Using MACE-MPA-0+D3(BJ) in MACE 0.3.16, we calculate the volume per atom of 12 crystals that contain tin one after another until one reaches 10.41 Å³ within 0.50 Å³.

We list the known mean atomic mass of all candidates below.

| candidate | structure | mean atomic mass (u) |
|---|---|---|
| Ge2SnS4O2 | P1 | 47.13 |
| ZrSnSeS3 | P3m1 | 64.18 |
| Mg6SiSn2 | Immm | 45.70 |
| ZrSnSe4 | P-3m1 | 87.64 |
| Sr3Hf2SnO9 | Cmmm | 58.84 |
| CdGe2SnO7 | C2 | 44.40 |
| Mg2ZrSnO6 | I4/m | 35.45 |
| MgZnSiSnO6 | R3 | 33.25 |
| Sr2SnO4 | I4/mmm | 51.14 |
| Ge3Sn3N8 | Imm2 | 49.01 |
| MgSn2O5 | Cmcm | 42.71 |
| ZrSn3S8 | C2/m | 58.65 |

Earlier results for crystals that contain tin show that those with a higher mean atomic mass mostly have a larger volume per atom, and this trend guides the choice among the candidates.

Starting with ZrSn3S8, we find a volume per atom of 22.15 Å³.

This is too high, so we turn to a crystal with a lower mean atomic mass: MgZnSiSnO6, with 33.25 u, gives 10.28 Å³.

This crystal meets the requirement, and no further candidates need checking.